The question here is which of 13 crystals that contain gallium has a band gap of 1.18 eV, within 0.10 eV. The band gap is calculated one candidate at a time with PBE in FLEUR. Structural relaxation had been done separately, with PBEsol, prior to the calculations reported here.

The following table lists the candidates together with their known mean atomic mass.

| candidate | structure | mean atomic mass (u) |
|---|---|---|
| NbGaO4 | P-4m2 | 38 |
| CaGaSiH | P3m1 | 35 |
| La2GaInNi8 | P-6m2 | 78 |
| GaMoAs | I4mm | 80 |
| AlGa2N3 | Imm2 | 35 |
| Ta2GaC | P6_3/mmc | 111 |
| Ga2PN | R-3m | 46 |
| GaRu3 | P6_3/mmc | 93 |
| Y2AlGa2N5 | R-3m | 41 |
| KMg2Ga | F-43m | 39 |
| Ga3Ag2 | P-3m1 | 85 |
| Ga3AsP2 | I-4m2 | 58 |
| Sc2GaN3 | P-6m2 | 34 |

Since earlier results for crystals that contain gallium show that a higher mean atomic mass mostly goes with a smaller band gap, the mean atomic mass serves as a guide in this search.

1. The search begins with GaRu3. Its calculated band gap is 0.00 eV.
2. This is too low, so a crystal with a lower mean atomic mass is next: Ga3AsP2, whose mean atomic mass is 58 u. It gives 1.35 eV.
3. That is above the target, so we choose La2GaInNi8, whose mean atomic mass of 78 u is higher. It gives 0.00 eV.

The search was stopped after three runs. Its rule, together with the values obtained, points to a mean atomic mass somewhere between 58 u and 78 u, and no untried candidate lies there. The closest result was the one for Ga3AsP2, which gave 1.35 eV.